Finding the pressure that sets the maximum atomic spin moment of Na2VMn3O8 (R-3m)

Worked exercise: using PBEsol in GPAW 26.7.0, determine the pressure for which the maximum atomic spin moment of Na2VMn3O8 (R-3m) equals 2.610 μB to within 0.006 μB. Runs are available at 0, 2, 4 and 8 GPa only, so the answer must be sought among these settings.

At 0 GPa the calculation gives 2.652 μB. The opening run, at an extreme setting, gave too high a value. That leaves settings on a single side. Next is 2 GPa, with a result of 2.611 μB. The value is now close enough to 2.610 μB, and no further runs are needed.